Identifying a crystal with a required maximum zone-centre phonon frequency without LO shift among crystals that contain tin

Which of 12 crystals that contain tin has a maximum zone-centre phonon frequency without LO shift of 280.8 cm⁻¹ within 20.0 cm⁻¹? To answer this, candidates were calculated one after another using MACE-MPA-0 as implemented in MACE.

For reference, the values of volume per atom obtained in earlier calculations are summarised below for all candidates.

```
candidate,structure,volume per atom (Å³)
Ca3SnSe4,Pmmm,27.1
MoSn2,I4/mmm,19.6
SnO2,P4_2/mnm,12.5
TiSnPbC,Pmm2,21.5
BaSrSn2S6,Imm2,25.4
CaSn2PbO6,R3m,14.1
BaAu2SnO4,P-3m1,19.6
LiTlSnP2,P-4m2,28.2
Ge3Sn3P8,R-3m,22.0
MgIn2SnO6,P-6m2,13.2
SrSn2PbO6,I4mm,14.1
KAlSnO4,P31c,18.5
```

Previous results for crystals that contain tin show a general tendency for the maximum zone-centre phonon frequency without LO shift to be lower when the volume per atom is larger, and candidates were chosen with this in mind.

For KAlSnO4, taken first, the result is 901.6 cm⁻¹. As the result exceeds the target, we turned to LiTlSnP2, whose volume per atom is larger (28.2 Å³). The calculated value is 272.6 cm⁻¹. This crystal meets the requirement, and no further candidates were examined.